### Identifying one of the crystals of space group Cm that contain sulfur with a specified minimum direct gap

This entry records a search among 14 crystals of space group Cm that contain sulfur for one with a minimum direct gap of 2.3 eV, to within 0.1 eV. Candidates are calculated one after another using r2SCAN in GPAW 26.7.0. The mean atomic mass of each candidate, known beforehand, is given in the table below.

```
candidate    mean atomic mass (u)
ZnBeTeS                     58.51
Na2CdSnSe3S                 68.26
NaLiY2S4                    42.00
Ge5Te4S                     90.56
Zn3Cd5Se4S4                 75.14
Cd4Te3S                    108.06
Mg4Te3S                     64.01
Cd5PbSe4S2                  95.77
Cd2Bi2S4IBr                 97.78
Mg3Zn2Se2S3                 45.78
MgZn2CdS4                   49.46
GaAgHg2Se3S                105.97
ZnCd5SeS5                   72.23
Zn2Cd3Se2S3                 72.21
```

For crystals of space group Cm that contain sulfur, previous results indicate that the minimum direct gap is mostly smaller when the mean atomic mass is higher. This is used to order the candidates.

Starting with Cd5PbSe4S2, the result was 1.7 eV. The result falls short of the target. The next candidate is therefore Zn3Cd5Se4S4, whose mean atomic mass is lower at 75.14 u. Its result was 1.2 eV. For Zn3Cd5Se4S4, the result moved in the wrong direction. This shows that the mean atomic mass is not all that matters. The search continues with the remaining candidates. As the value is too low, the search moved to a lower mean atomic mass, choosing Mg3Zn2Se2S3 (45.78 u). The calculation gave 3.0 eV. Drawing a straight line through the previous two results pointed to a mean atomic mass of about 57.20 u. Among those left, ZnBeTeS (58.51 u) was closest. Its result was 2.2 eV. The result matches the target of 2.3 eV, so this is the crystal that was looked for. The search took four runs.